To find which of 11 crystals of space group P6_3/mcm reaches a transverse speed of sound of 1.64 km/s within 0.05 km/s, the candidates are calculated in turn with MACE-MPA-0 in MACE.

The following table gives the mean atomic mass of every candidate, which is known in advance.

| candidate | mean atomic mass (u) |
|---|---|
| Ta3SnTe6 | 142.7 |
| In2Si3O9 | 32.7 |
| Sc5PtSb3 | 87.2 |
| Y2Si3O9 | 29.0 |
| Zr5Bi3P | 123.8 |
| Hf3Cr2Al3 | 90.1 |
| Sc5FeSb3 | 71.8 |
| Sr6GaN5 | 55.5 |
| Hf3Ta2Al3 | 122.3 |
| Zr3Mo2Si3 | 68.7 |
| Li2CS3 | 20.3 |

Among crystals of space group P6_3/mcm, a higher mean atomic mass has mostly gone with a lower transverse speed of sound in earlier results. This trend guides the choice of candidates. The first crystal to be calculated is Sc5PtSb3, and the result is 2.45 km/s. Since the value is too high, a candidate with a higher mean atomic mass is chosen next. This is Zr5Bi3P, whose mean atomic mass is 123.8 u, and its result is 2.65 km/s. The value for Zr5Bi3P went in the wrong direction, despite what the mean atomic mass suggested. The mean atomic mass alone does not fix the result, so the search carries on. To bring the value down, the next candidate should have a higher mean atomic mass. The choice is Ta3SnTe6, at 142.7 u, which gives 1.64 km/s. This crystal is the one that was looked for, so the search ends here.